For Ta3CN2 (Amm2), we are looking for the share of Ta replaced by Nb that gives a volume per atom of 11.894 Å³ within 0.009 Å³. Each run is a PET-OMat-S calculation in UPET. Runs are only possible at 0, 16.7, 50, 83.3 and 100 %.

The first run, at 0 %, gives 11.744 Å³. A value that is too low from the very end of the range narrows things down to one side. Our next run therefore used 50 %, and it returned 11.842 Å³.

Following a straight line through the last two runs, the target should be near 77 %. At 83.3 %, the nearest setting available, we get 11.892 Å³. That result falls inside the tolerance, which completes the search.